For VMn (CsCl type), which biaxial strain in the (001) plane gives a mean nearest-neighbour distance of 2.4323 Å within 0.0020 Å? Calculations with PBEsol in Quantum ESPRESSO decide. The admissible settings are -3, -2, -1 and 0 %, and no others.

The first run is at 0 % and gives 2.4567 Å. Result so far: too high. Known relation: stretching a crystal usually moves its atoms apart. Next setting accordingly: -2 %. Value: 2.4326 Å. The result lies within the tolerance around the target 2.4323 Å. The search stops after two runs.